The question is which biaxial strain in the (0001) plane brings the volume per atom of Si4GeSn2C5 (P3m1) to 13.75 Å³, with a tolerance of 0.05 Å³. It is answered with PBE calculations in GPAW. No runs can be made at settings other than -1.5, 0, +1.5 and +3 %.

The initial run is at 0 %. It gives 14.02 Å³. So far the result is too high. It is known that stretching a crystal usually gives it more volume. This points to -1.5 % as the next setting, and it gives 13.78 Å³. This is within the tolerance, and the search ends here.